This section describes a search for the pressure that brings the longitudinal speed of sound of CaF2 (fluorite) to 7.7 km/s, within 0.1 km/s. All runs use PBE in VASP. The set of admissible settings is restricted to 0, 4, 8 and 16 GPa.

A first calculation is carried out at 4 GPa. It gives 6.9 km/s. The result lies below the target. To establish which way the value moves, a further run is made at 0 GPa. It yields 6.5 km/s. Since the previous step led away from the target, the setting is moved to the other side, to 8 GPa, where the result is 7.2 km/s. A straight line through the last two runs reaches the target at about 13.7 GPa. The nearest available setting is 16 GPa, which gives 7.7 km/s. This result is within the tolerance, and the search ends after four runs.